Calculations at the r2SCAN level with the unnamed plane-wave code were used to find the biaxial strain in the (100) plane for which the strain normal to the plane of Ba2HfTiO6 (P4/mmm) equals -0.4 % to within 0.1 %. The available settings are restricted to -1.6, -0.8, +0.8 and +1.6 %.

The search was started at -1.6 %, where 1.0 % was found.

The value obtained so far was too high. Since a crystal that is stretched in a plane usually gets thinner across it, the search moved to -0.8 %, which gave 0.5 %.

A straight line through the last two runs reaches the target at about +0.64 %. The nearest available setting, +0.8 %, gave -0.5 %.

This is within the tolerance, and the search was therefore ended.

For reference, the runs discussed above are tabulated below in the order in which they were made.

| strain (%) | normal strain (%) |
|---|---|
| -1.6 | 1.0 |
| -0.8 | 0.5 |
| 0.8 | -0.5 |